To find the biaxial strain in the (001) plane that brings the volume per atom of ZrTiPb2O6 (Pmm2) to 13.851 Å³ (within 0.004 Å³), I ran a series of r2SCAN calculations in VASP. Runs are only possible at -1, -0.5, 0, +0.5 and +1 %, so I'll stick to those.

At 0 % the first calculation gives 13.816 Å³.

The result so far is too low, and stretching a crystal usually gives it more volume. That points to +0.5 %, and the run there gave 13.849 Å³.

Since this is within the tolerance, I ended the search here.